Which biaxial strain in the (110) plane gives Si (diamond) a minimum direct gap of 1.8 eV? We accept results within 0.1 eV. The calculations use ABINIT with PBEsol. We can only run the calculation at 0, +1.2, +2.4 and +3.6 %. No other settings are available.

Our first calculation is at 0 %. It yields 2.5 eV. The first setting lies at the end of the range. Its value is too high. So the search continues on the one side that is left, with +1.2 %. This gives 2.3 eV. A linear estimate puts the target at about +4.2 %. We choose the nearest setting, +3.6 %. The run gives 1.8 eV. The value matches 1.8 eV within the tolerance, and no further run is needed.